## Locating the biaxial strain in the (001) plane at which HfSi2SnO8 (Imm2) attains a given minimum direct gap

The aim was to find the biaxial strain in the (001) plane for which HfSi2SnO8 (Imm2) has a minimum direct gap of 3.711 eV, to a tolerance of 0.009 eV. Calculations were carried out with r2SCAN in VASP 6.6.1. Runs are available at -0.8, 0, +0.8 and +1.6 % and at no other settings.

The first run was performed at 0 % and gave 3.728 eV. The result lies above the target. To establish the trend, a second point was calculated at -0.8 %, giving 3.774 eV. The step took the value away from the target. A run on the other side, at +1.6 %, returned 3.641 eV. Since the target falls between the values obtained at 0 % and +1.6 %, we chose +0.8 %, which lies between them, and obtained 3.683 eV. Although the target of 3.711 eV is bracketed by the results for 0 % and +0.8 %, two neighbouring settings, neither lies within the tolerance, so the search stops without a match. The closest result is 3.728 eV, obtained with 0 %. Interpolating linearly, the target would be reached at roughly +0.30 %.

All of the runs discussed so far are collected in the following table, in the sequence in which they were performed.

| strain (%) | minimum direct gap (eV) |
|---|---|
| 0 | 3.728 |
| -0.8 | 3.774 |
| 1.6 | 3.641 |
| 0.8 | 3.683 |